### Finding the biaxial strain in the (10-10) plane that gives PbSb2O6 (P-31m) the wanted static permittivity

Our question is this: which biaxial strain in the (10-10) plane brings the static permittivity of PbSb2O6 (P-31m) to 19.19, to within 0.20? To find out, we run calculations with PBEsol in the unnamed code. For this question, the runs are limited to 0, +0.8, +1.6 and +2.4 %. Other settings cannot be computed here.

We start at 0 % and get 16.77. Here is what we know so far: the first run used the end of the range, and its value is too low. The remaining settings all lie on one side of it. Trying +0.8 % next, we get 17.80.

Following a straight line through the last two runs, the target should be at about +1.88 %. So we try +1.6 %, the nearest available setting, and get 19.20. This falls within the tolerance, so the search is finished.